We ask at which strain along [010] under uniaxial stress the volume per atom of AlGa3As2P2 (Amm2) reaches 22.49 Å³, within 0.03 Å³, and answer this with PBE calculations in Quantum ESPRESSO. It should be kept in mind that the calculations were restricted to -2.4, -1.2, 0, +1.2 and +2.4 %.

At -2.4 %, the initial run returns 21.91 Å³. The current value is too low, and the physics offers a clear guide here: stretching a crystal usually gives it more volume. Following this, the search turns to 0 %, where the value is 22.21 Å³. A straight line through the last two runs reaches the target at about +2.2 %. The nearest available setting is +2.4 %, which gives 22.50 Å³. That result is close enough to the target, so no further runs are needed. In total the search took three runs.